Search over biaxial strain in the (0001) plane for WMoTe2S2 (P-6m2), target density 7.88 g/cm³ within 0.02 g/cm³, using PET-OMat-S+D3(BJ) in UPET. Only 0, +1.5, +3 and +4.5 % are available as settings.

First run at 0 %: 8.08 g/cm³. Because stretching a crystal usually lowers its density and the current value is too high, +3 % is tried next. It gives 7.74 g/cm³.

By a linear estimate the target lies at about +1.8 %. Next run at +1.5 %, the nearest setting: 7.89 g/cm³. That meets the target of 7.88 g/cm³ within tolerance after three runs. Search complete.